### The pressure needed for a given band gap of MgZn2Cd2S5 (R3m)

The aim is to find the pressure that brings the band gap of MgZn2Cd2S5 (R3m) to 2.835 eV, to within 0.010 eV. Each run is a calculation with HSE06+D3(BJ)-ATM in the unnamed plane-wave code. The crystal structures had been relaxed with PBE before these calculations. Calculations are available only at 0, 2, 4 and 6 GPa.

The first run, at 0 GPa, gives 2.602 eV. At the first setting, which lies at the edge of the range, the value was too low. The search continues on the only side left, with 2 GPa, and the result is 2.692 eV. Drawing a straight line through the last two results puts the target near 5.2 GPa. The run is made at 6 GPa, the nearest available setting, and gives 2.838 eV. That is close enough to the target of 2.835 eV, and the search stops here.